# Selecting from crystals that contain arsenic by transverse speed of sound

Which of 17 crystals that contain arsenic has a transverse speed of sound of 3.08 km/s, to within 0.10 km/s? Each candidate is calculated in turn with PET-MAD-S 1.6 in UPET.

The candidates and their mean nearest-neighbour distance, taken from earlier calculations, are shown below.

| candidate | mean nearest-neighbour distance (Å) |
|---|---|
| MgIn2As (Cm) | 2.759 |
| Al2In4As5P (P3m1) | 2.523 |
| Ca3Ag3As2P (P-6) | 2.800 |
| LiAsSe2 (P4/mmm) | 2.642 |
| Ga3SbAsP (P3m1) | 2.441 |
| Al5SbAs2P2 (Imm2) | 2.448 |
| Al4Sb2AsP (Pm) | 2.479 |
| Al6As5P (Cm) | 2.432 |
| Al5GaSb4As2 (Pm) | 2.540 |
| Be2SiSnSb3As (P1) | 2.402 |
| Al2AsP (P2_1/m) | 2.378 |
| Al8Sb4AsP3 (I-4m2) | 2.485 |
| B5SbAsP3 (R3m) | 2.003 |
| Al4AsP3 (P-4m2) | 2.387 |
| Ca2Li2SbAs (Pmm2) | 2.734 |
| Cd2AsCl (P3m1) | 2.606 |
| Al3In2As3P2 (Imm2) | 2.462 |

In earlier results for crystals that contain arsenic, those with a larger mean nearest-neighbour distance have mostly had a lower transverse speed of sound. This trend, which holds for crystals that contain arsenic, is used to guide the choice.

1. The first candidate is Ca3Ag3As2P, with a transverse speed of sound of 2.71 km/s.
2. Too low, so Ca2Li2SbAs is chosen next for its smaller mean nearest-neighbour distance of 2.734 Å. Its result is 2.75 km/s.
3. Since this lies below the target, the next candidate is LiAsSe2, with a smaller mean nearest-neighbour distance of 2.642 Å. It gives 2.47 km/s.
4. LiAsSe2 goes against the expected trend, moving the result away from the target. Other factors besides the mean nearest-neighbour distance must matter. As the result is too low, the search moves to a smaller mean nearest-neighbour distance, choosing Al5GaSb4As2 (2.540 Å). This gives 2.72 km/s.
5. The last two results, joined by a straight line, reach the target at a mean nearest-neighbour distance of approximately 2.393 Å. The next candidate is therefore Al4AsP3 (2.387 Å), giving 4.11 km/s.
6. A straight line through the last two results puts the target at a mean nearest-neighbour distance of about 2.500 Å. Of the candidates left, Al8Sb4AsP3 comes nearest (2.485 Å), and it gives 3.10 km/s.

This is the crystal that matches 3.08 km/s, so the search finishes here.